### Tuning the volume per atom of NiPd2PtGe4 (Pm) by share of Ge replaced by Si

Using UPET and PET-OMat-S, a series of runs was performed on NiPd2PtGe4 (Pm) to locate the share of Ge replaced by Si at which its volume per atom equals 15.20 Å³ within 0.08 Å³. Calculations are available only at 0, 25, 50, 75 and 100 %.

The value obtained at 75 %, the starting point, is 14.82 Å³. Being below the target, the first value does not by itself indicate how to proceed, so 25 % is tried next and gives 15.63 Å³.

A linear estimate from the last two results places the target near 52 %, so the next run is made at 50 %, yielding 15.20 Å³. This result is close enough to the target, within the stated tolerance, and the search ends at this point.